The aim is to find which of 9 films with (100) faces that contain oxygen has a minimum direct gap of 3.348 eV, within 0.090 eV. The minimum direct gap is calculated for one candidate at a time with LDA in the unnamed code. Earlier calculations give the mean nearest-neighbour distance for every candidate, as shown in the following table.

| candidate | crystal structure | film | mean nearest-neighbour distance (Å) |
|---|---|---|---|
| BaBiClO2(100) | Cmcm | 5.8 Å | 2.39 |
| SiO2(100) | rutile | 8.4 Å | 1.72 |
| Sr2ZrTiO6(100) | I4/m | 5.6 Å | 1.99 |
| Sr2HfSnO6(100) | I4/m | 5.6 Å | 2.06 |
| CeO2(100) | I4_1/amd | 8.5 Å | 2.13 |
| TiO2(100) | C2/m | 11.5 Å | 1.83 |
| YBiTeO2(100) | I4mm | 7.8 Å | 2.33 |
| ZrTi3O8(100) | Cmmm | 9.7 Å | 1.88 |
| Bi2SeO2(100) | I4/mmm | 3.9 Å | 2.25 |

The candidates are films with (100) faces that contain oxygen. For such films with (100) faces that contain oxygen, earlier results link a larger mean nearest-neighbour distance with a smaller minimum direct gap in most cases. The choice relies on this link.

The first candidate is ZrTi3O8(100), with a minimum direct gap of 1.561 eV. The result is too low, so the next candidate has a smaller mean nearest-neighbour distance: SiO2(100), at 1.72 Å. It gives 4.809 eV. Fitting a straight line to the last two points gives a target mean nearest-neighbour distance near 1.79 Å. TiO2(100), with 1.83 Å, is the nearest candidate left and gives 2.968 eV. The search ends without a match. Judging from the results so far and the rule guiding the search, the wanted crystal should have a mean nearest-neighbour distance between 1.72 Å and 1.83 Å, but none of the remaining candidates falls in that range. The closest result was that of TiO2(100), at 2.968 eV.